To find the biaxial strain in the (0001) plane that brings the in-plane stress of Ga5InSbAs5 (P3m1) to 3.4 GPa (within 0.4 GPa), I ran a series of r2SCAN calculations with VASP 6.6.1. The choice is limited to -2.4, -1.2, +1.2 and +2.4 %, so any answer has to be one of those.

Starting at +1.2 %, the run gives 1.8 GPa. At this point the result is too low. The physics helps here: more stretching needs more tensile stress. So +2.4 % is the sensible next step, and it returns 3.3 GPa. The result is within the tolerance around the target, which ends the search after two runs.